Selecting a candidate by elastic constant C11 from crystals that contain cobalt

Target: an elastic constant C11 of 314 GPa, within 9 GPa, among 13 crystals that contain cobalt. Each candidate is calculated in turn with PBEsol in the unnamed code. From earlier calculations, the volume per atom of each candidate is:

```
candidate   structure  volume per atom (Å³)
NbMnInCo        F-43m                 14.06
V7Co           I4/mmm                 12.43
FeCo3      Cu3Au type                 10.60
TaCo6W          P-6m2                 11.33
In3Co        P6_3/mmc                 22.99
CoCu2          I4/mmm                 11.03
TiCoCu2          P4mm                 12.10
FeCo8Ni3        P-31m                 10.47
TaCo2Ru        P4/mmm                 12.53
Hf2Co          I4/mcm                 17.33
CoCu          WC type                 10.90
ZrCoBC         P4/nmm                 10.35
CoCuRhMo        I-4m2                 12.50
```

Earlier results for crystals that contain cobalt show that those with a larger volume per atom mostly have a lower elastic constant C11. This guides the choice of candidates.

Hf2Co was calculated first and gives 198 GPa. With the result too low, the search moves to NbMnInCo, whose volume per atom is 14.06 Å³, a smaller value. It yields 313 GPa. Target of 314 GPa met. This crystal is the one the search was after.